Calculations with TPSS, performed in VASP 6.6.1, are used to determine the biaxial strain in the (0001) plane at which the Fermi velocity of HfMoCN (P3m1) equals 3.808 ×10⁵ m/s to within 0.009 ×10⁵ m/s. Structural relaxation was carried out beforehand with a different method, PBEsol. Calculations are available only at the following settings: -1.5, 0, +1.5 and +3 %.

The first run, at +1.5 %, gives 3.848 ×10⁵ m/s. The result lies above the target. To establish which way to proceed, the calculation is repeated at +3 %, with the result 3.807 ×10⁵ m/s. This is within the tolerance around the target, and no further runs are needed. The search required two runs in total. An interpolation between runs places the exact value of 3.808 ×10⁵ m/s at approximately +2.96 %.